# The uniaxial stress of TiNiO3 (R-3) as a function of the strain along [1-100] under uniaxial stress

Using rigid-ion Morse in LAMMPS 22 Jul 2025, we seek the strain along [1-100] under uniaxial stress for which the uniaxial stress of TiNiO3 (R-3) comes to -3.712 GPa, allowing a tolerance of 0.600 GPa. Only the settings -2.4, -1.2, +1.2 and +2.4 % were available for the calculations, and any answer must be drawn from them.

The search opens with a run at +2.4 %, which gives 5.848 GPa.

The value so far was too high. Because more stretching needs more tensile stress, the next run used +1.2 %, which gave 3.074 GPa.

Drawing a straight line through the last two results places the target near -1.7 %. The run at -1.2 %, the nearest possible setting, gives -3.312 GPa.

This lies within the tolerance, so the search ends here.